# Matching a wanted maximum zone-centre phonon frequency without LO shift within crystals that contain sulfur

Candidates come from a set of 10 crystals that contain sulfur, and optB88-vdW calculations in CP2K give the maximum zone-centre phonon frequency without LO shift of each in turn until one reaches 399 cm⁻¹, within 7 cm⁻¹.

From earlier calculations, the bulk modulus of every candidate is already known:

```
candidate	structure	bulk modulus (GPa)
Sn3Se5S	P3m1	32.21
SnPbTeS	P4/mmm	42.81
BaTiS3	P3m1	62.05
ReSeS	R3m	42.45
SiS2	CdI2 type	48.62
HfSn3SeS7	Pm	33.63
CsBiS2	R-3m	40.45
TaReS4	P-6m2	59.36
GeSb2Te2S2	R3m	39.95
HfPtS4	P2/m	39.87
```

Earlier results for crystals that contain sulfur show that those with a higher bulk modulus mostly have a higher maximum zone-centre phonon frequency without LO shift. This guides the choice of the next candidate.

1. The search begins with HfSn3SeS7. Its maximum zone-centre phonon frequency without LO shift comes out at 330 cm⁻¹.
2. The result lies below the target. We move to a higher bulk modulus and take HfPtS4 (39.87 GPa), which yields 341 cm⁻¹.
3. To bring the result up toward the target, we choose a higher bulk modulus: SnPbTeS with 42.81 GPa, giving 92 cm⁻¹.
4. With SnPbTeS, the result moves the wrong way despite the rule of thumb. Other factors besides the bulk modulus matter, and the search goes on. Since the value is too low, the next choice is BaTiS3, with a higher bulk modulus of 62.05 GPa. The calculation returns 397 cm⁻¹.

With this result, the crystal matches the target, and the search finishes.